Among 12 crystals that contain silver, we look for a mean nearest-neighbour distance of 2.48 Å, with a tolerance of 0.02 Å. The mean nearest-neighbour distance is calculated with rSCAN in VASP 6.6.1, one crystal after another. The known mean atomic mass of each candidate is given in the following table.

<table>
<tr><th>candidate</th><th>structure</th><th>mean atomic mass (u)</th></tr>
<tr><td>LiAlAg2</td><td>Heusler</td><td>62.4</td></tr>
<tr><td>Cu2Ag3AuSn2</td><td>Amm2</td><td>110.6</td></tr>
<tr><td>GaAg2</td><td>P-62m</td><td>95.2</td></tr>
<tr><td>Al4CoAgRu2</td><td>R-3m</td><td>59.6</td></tr>
<tr><td>AgCl</td><td>rock salt</td><td>71.7</td></tr>
<tr><td>Ag3Sn</td><td>Pmmn</td><td>110.6</td></tr>
<tr><td>Ag2Au</td><td>CdI2 type</td><td>137.6</td></tr>
<tr><td>Ag6SbPS6</td><td>R3</td><td>70.9</td></tr>
<tr><td>CuAgSnBi</td><td>P3m1</td><td>124.8</td></tr>
<tr><td>NbVAg2O6</td><td>Fm-3m</td><td>45.6</td></tr>
<tr><td>HfAg</td><td>P4/nmm</td><td>143.2</td></tr>
<tr><td>Ag3Sb</td><td>Cu3Au type</td><td>111.3</td></tr>
</table>

Earlier work on crystals that contain silver shows that their mean nearest-neighbour distances mostly grow with their mean atomic masses, so the mean atomic mass of a candidate is a fair guide to its mean nearest-neighbour distance. We start with NbVAg2O6, which gives 2.06 Å. That falls short. A crystal with a higher mean atomic mass is next, namely GaAg2 at 95.2 u, giving 2.75 Å. A linear estimate from the last two results places the target near a mean atomic mass of 75.8 u. The closest remaining candidate is AgCl, with 71.7 u. It gives 2.77 Å. The result for AgCl moved away from the target, against the rule of thumb. So the mean atomic mass is not all that counts. We continue the search. Since the value is too high, we move to Al4CoAgRu2, which has a lower mean atomic mass (59.6 u). The result is 2.49 Å. This is the crystal we were after, which ends the search after four runs.